Here the search is over 8 crystals that contain hydrogen for a minimum direct gap of 1.858 eV, allowing 0.100 eV. The calculations are done one at a time with HSE06@PBE in GPAW. All structures used here come from an earlier relaxation with PBEsol.

The mean atomic mass is already known for every candidate, as listed below.

```
candidate  structure  mean atomic mass (u)
PbH2            Pnma                  69.7
Mg3AsH3        Pm-3m                  21.6
K2PtH4        I4/mmm                  39.6
CdGeH2O4          Pm                  31.4
Al2H2C         I-4m2                  13.6
Sr3ReH7     P6_3/mmc                  41.5
LiAlH4        I4_1/a                   6.3
AlHO2         Pmn2_1                  15.0
```

To choose the next candidate, it helps that for crystals that contain hydrogen a higher mean atomic mass has mostly gone with a smaller minimum direct gap in earlier results.

The first candidate, K2PtH4, gives 3.864 eV. This is too high. Going to a higher mean atomic mass leads to PbH2, at 69.7 u, which gives 1.590 eV. Too low, so the next choice is Sr3ReH7, whose mean atomic mass is lower at 41.5 u. The result is 1.848 eV. So this is the one, and the search ends after three runs.